# Screening crystals that contain bismuth for a set value of effective electron mass

Which of 10 crystals that contain bismuth has an effective electron mass of 0.581 mₑ, within 0.020 mₑ? The effective electron mass is calculated with PBEsol in VASP, one candidate at a time.

For each candidate, the band gap is already available from previous calculations.

| candidate | band gap (eV) |
|---|---|
| Ge2Bi2O7 (Fd-3m) | 2.28 |
| Bi4S3O3 (P2/m) | 0.33 |
| Ca2TaBiO6 (C2/m) | 2.25 |
| CsBiSe2 (R-3m) | 0.99 |
| Ta4Fe4Bi3Sb (P-43m) | 0.88 |
| Ba2BiPO6 (Fm-3m) | 2.65 |
| CuBiO2 (Pnma) | 0.55 |
| Rb2NaBiF6 (P4/mmm) | 3.27 |
| NaTi2BiO6 (R3) | 2.66 |
| CuAgBi2O4 (P-6m2) | 0.39 |

Among crystals that contain bismuth, a larger band gap has mostly gone with a larger effective electron mass in earlier results. The choice of candidates follows this.

Starting with CsBiSe2, the result is 0.168 mₑ. Since the value is too low, the search moves to a larger band gap. Ca2TaBiO6, with 2.25 eV, gives 0.475 mₑ. A straight line through the last two results puts the target at a band gap of about 2.69 eV. Of the remaining candidates, NaTi2BiO6 is nearest, with 2.66 eV. It gives 1.548 mₑ. The last two results, taken on a straight line, point to a band gap near 2.29 eV. The next candidate is therefore Ge2Bi2O7, at 2.28 eV, which gives 0.572 mₑ. The search is complete. This crystal is the one that was looked for.